### Finding the biaxial strain in the (100) plane that gives FeCo2Ni (P4/mmm) a target density

We look for the biaxial strain in the (100) plane at which FeCo2Ni (P4/mmm) has a density of 8.645 g/cm³, within 0.005 g/cm³, and run EAM calculations in LAMMPS to find it. The data set contains runs at -1, -0.5, 0, +0.5 and +1 % only.

At 0 %, the first calculation yields 8.610 g/cm³. So far the result is too low. Because stretching a crystal usually lowers its density, the next run uses −0.5 % and obtains 8.634 g/cm³. The direction is right but the step is too small. A run further on, at −1 %, gives 8.661 g/cm³. Between −1 % and −0.5 % the result passes the target of 8.645 g/cm³, but both values stay outside the tolerance and no further setting is available. The best result is 8.634 g/cm³, at −0.5 %. A straight line through the two results reaches the target at about −0.70 %.